## Selecting by formation energy from a set of crystals that contain titanium

Among 11 crystals that contain titanium, one with a formation energy of -1.16 eV/atom, within 0.09 eV/atom, is to be found. Candidates are calculated one by one with PBEsol in the unnamed plane-wave code.

The table below lists the volume per atom for each candidate, taken from earlier calculations.

```json
[
  {"candidate": "ZrTi2WSi8 (Amm2)", "volume per atom (Å³)": 14.47},
  {"candidate": "TiTa3N2 (P3m1)", "volume per atom (Å³)": 12.91},
  {"candidate": "ZrHf2TiN4 (C2/m)", "volume per atom (Å³)": 11.05},
  {"candidate": "Ti6AlNi (Pm-3)", "volume per atom (Å³)": 15.26},
  {"candidate": "Hf2TiN (Cmmm)", "volume per atom (Å³)": 16.06},
  {"candidate": "TiGeO4 (Pmmm)", "volume per atom (Å³)": 9.91},
  {"candidate": "Lu2TiCoO6 (Fm-3m)", "volume per atom (Å³)": 10.54},
  {"candidate": "Zr2TiGeO8 (I-4)", "volume per atom (Å³)": 10.50},
  {"candidate": "TiPtSi2 (Pm)", "volume per atom (Å³)": 15.16},
  {"candidate": "TiMnCo4Sn2 (P4/nmm)", "volume per atom (Å³)": 13.22},
  {"candidate": "Zr2HfTiSi8 (Cm)", "volume per atom (Å³)": 15.62}
]
```

We can be guided by a trend seen before in crystals that contain titanium: those with a larger volume per atom mostly have a higher formation energy.

For the first candidate, TiMnCo4Sn2, we obtain a formation energy of -0.26 eV/atom.

This is too high, so we turn to a crystal with a smaller volume per atom: ZrHf2TiN4, with 11.05 Å³. It gives -1.88 eV/atom.

We are below the target, so we move to TiTa3N2, with a larger volume per atom of 12.91 Å³. Its result is -1.10 eV/atom.

The result fits the target of -1.16 eV/atom, so this is the crystal we wanted. In all, the search took three runs.